This section determines the biaxial strain in its plane at which the ionisation energy of LiBr (single layer) reaches 7.167 eV, within 0.007 eV, using PBEsol calculations in GPAW. Calculations are available only at the settings 0, +0.8, +1.6 and +3.2 %.

The search begins at 0 %, where the result is 7.309 eV. The value from the first run, made at the end of the available range, is too high. The search accordingly moves to the settings that remain on one side, beginning with +1.6 %, which gives 7.235 eV. A straight line through the last two runs reaches the target at about +3.07 %. The nearest available setting is +3.2 %, which gives 7.171 eV. This is within the tolerance, and the search ends after three runs.